# Determination of the pressure at which LaScO3 (I4/mcm) attains a target lattice parameter c

The aim is to find the pressure at which the lattice parameter c of LaScO3 (I4/mcm) equals 8.0957 Å to within 0.0040 Å. Calculations were performed with SevenNet-0+D3(BJ) in SevenNet 0.13.0. Within this data set, the setting takes the values 0, 2.5, 5, 7.5 and 10 GPa only.

The first run, at 10 GPa, gives 8.0763 Å. The value obtained so far is too low, and pressure usually shortens the lattice parameters. The search therefore moved to 7.5 GPa, where the result is 8.0960 Å. The result agrees with the target of 8.0957 Å within the tolerance, so no further runs were made. Interpolation between the runs places exactly 8.0957 Å at about 7.54 GPa.